The longitudinal speed of sound of HfN (rock salt) as a function of share of Hf replaced by Sc

We look for the share of Hf replaced by Sc at which the longitudinal speed of sound of HfN (rock salt) reaches 6.2 km/s, within 0.2 km/s, using PBEsol in VASP. The available settings are 0, 25, 50, 75 and 100 %, and runs are limited to these.

First, at 50 %: 7.4 km/s. The value is above the target. With only one point, the direction is unclear, so we try 75 % and get 8.4 km/s. Linearly, the last two runs point to about 20 %. Running at 25 %, the nearest available, yields 6.7 km/s. Next, a linear estimate: about 10 %. The nearest available setting is 0 %, and it gives 6.1 km/s. This lies within the tolerance of the target, so the search ends after four runs.

Below is every run from this study, in chronological order.

| share replaced (%) | longitudinal speed of sound (km/s) |
|---|---|
| 50 | 7.4 |
| 75 | 8.4 |
| 25 | 6.7 |
| 0 | 6.1 |